# Search for the pressure that gives Tl (diamond) the wanted density

Here the question is at what pressure the density of Tl (diamond) comes to 9.9 g/cm³ within 0.2 g/cm³, and it is answered by PBEsol calculations run in the unnamed plane-wave code. Runs are restricted to -2, -1, 0, 0.3, 0.7, 1.5, 3, 5, 7.5 and 10 GPa.

A value of 8.7 g/cm³ is obtained in the first run, at 0.7 GPa.

The value obtained so far is too low. Since pressure raises the density, the next run uses 5 GPa, which gives 9.9 g/cm³.

Since this is within the tolerance, no further runs are needed, and the search is complete after two runs.